## Selection of a crystal with a given formation energy from a set of crystals of space group P2

The task is to identify which of 8 crystals of space group P2 has a formation energy of -1.873 eV/atom within 0.080 eV/atom. Candidates are calculated one after another with PBEsol, using VASP.

Values of mean nearest-neighbour distance from earlier calculations are given below for all candidates.

| candidate | mean nearest-neighbour distance (Å) |
|---|---|
| SiGeSnPbO8 | 1.884 |
| Li2MnFeO4 | 1.970 |
| InAu9Sn2 | 2.855 |
| LuYTaNbO8 | 1.969 |
| Ti2Al5Pt | 2.717 |
| WMoSi4 | 2.555 |
| InCuW2O8 | 1.902 |
| TiSiGeO6 | 1.682 |

In earlier results for crystals of space group P2, the mean nearest-neighbour distance and the formation energy mostly increase together. This relation, limited to crystals of space group P2, served as a guide in the search. The first candidate is Ti2Al5Pt, for which a formation energy of -0.405 eV/atom is obtained. This result is too high, so a crystal with a smaller mean nearest-neighbour distance is taken next: Li2MnFeO4, with a mean nearest-neighbour distance of 1.970 Å. It gives -1.758 eV/atom. A linear estimate from the two most recent results points to a mean nearest-neighbour distance of about 1.907 Å. The nearest remaining candidate is InCuW2O8, with 1.902 Å, for which -1.862 eV/atom is obtained. This crystal is thus the one sought, and no further candidates were calculated. In total, three runs were made.